The question here is at which pressure the density of Ge2PbC (P3m1) comes to 8.672 g/cm³, to within 0.030 g/cm³. Calculations with LDA in GPAW are used to find it. Only the following settings can be computed: 0, 2, 4 and 6 GPa.

A first run at 0 GPa gives a value of 8.153 g/cm³.

We know that pressure raises the density. With the current value too low, this points to 2 GPa as the next setting, and the run there gives 8.338 g/cm³.

Fitting a straight line to the last two points, we expect the target at roughly 5.6 GPa. The closest available choice, 6 GPa, yields 8.665 g/cm³.

The result is within the tolerance of the target value, so no further runs are needed. In total the search took three runs.

Let us collect the runs from this section in one table, keeping the order in which they were done.

| pressure (GPa) | density (g/cm³) |
|---|---|
| 0 | 8.153 |
| 2 | 8.338 |
| 6 | 8.665 |